The task: among 12 crystals of four elements, find one with a maximum zone-centre phonon frequency without LO shift of 312.87 cm⁻¹, give or take 20.00 cm⁻¹. Each candidate is calculated separately with PET-OMAD-S, using UPET 0.3.1.

The table below lists the mean nearest-neighbour distance of each candidate, known from earlier calculations.

| candidate | structure | mean nearest-neighbour distance (Å) |
|---|---|---|
| TaNbWC3 | P3m1 | 2.1957 |
| Mg2VGaP4 | I-4 | 2.3397 |
| Cd2PbSe2S | P-3m1 | 2.8172 |
| Cd4SnSeS4 | I-4m2 | 2.5672 |
| SiGePbN4 | I2_12_12_1 | 1.8185 |
| Ba2VGaO6 | Pmm2 | 2.0302 |
| Ta2V2CN | P3m1 | 2.0673 |
| Ta2WMoN4 | P3m1 | 2.1658 |
| Al2InAsP2 | Imm2 | 2.4220 |
| Ti2NbWO8 | P2/m | 1.9687 |
| LaSc2AlN4 | P2/m | 2.1709 |
| TaWMoP3 | P3m1 | 2.4567 |

For crystals of four elements, earlier results show the mean nearest-neighbour distance and the maximum zone-centre phonon frequency without LO shift mostly moving in opposite directions, so a larger mean nearest-neighbour distance suggests a lower maximum zone-centre phonon frequency without LO shift. That guides our choice.

1. Starting with Ta2V2CN, we get 670.75 cm⁻¹.
2. Too high a result points to a larger mean nearest-neighbour distance, and Cd4SnSeS4, at 2.5672 Å, is calculated next, yielding 275.12 cm⁻¹.
3. Drawing a straight line through the last two points, we expect the target near a mean nearest-neighbour distance of 2.5195 Å. The closest candidate left is TaWMoP3, at 2.4567 Å. Its result is 432.46 cm⁻¹.

At this point the exercise has a clear outcome. Following the rule, the wanted crystal should have a mean nearest-neighbour distance from 2.4567 Å to 2.5672 Å, but no untried candidate lies in that interval. Of the crystals we did compute, Cd4SnSeS4 came nearest, with 275.12 cm⁻¹. In all, the search took three runs.